Calculations with SevenNet-0 in SevenNet are used to find out at which biaxial strain in the (001) plane the strain normal to the plane of HfGa2Ag (P4/mmm) equals −2.57 %, within 0.30 %. Only the following settings are available for runs: -3, -1.5, +1.5 and +3 %.

We begin at +3 % and obtain −3.47 %.

Here a crystal that is stretched in a plane usually gets thinner across it. With the value so far too low, that places the next run at +1.5 %, and the result there is −1.73 %. Between +1.5 % and +3 %, which are adjacent settings, the result crosses the target of −2.57 %. Neither of them is within the tolerance, however. Of the two, +1.5 % comes closest with −1.73 %. Drawing a straight line between the two results, we would expect the target at about +2.2 %.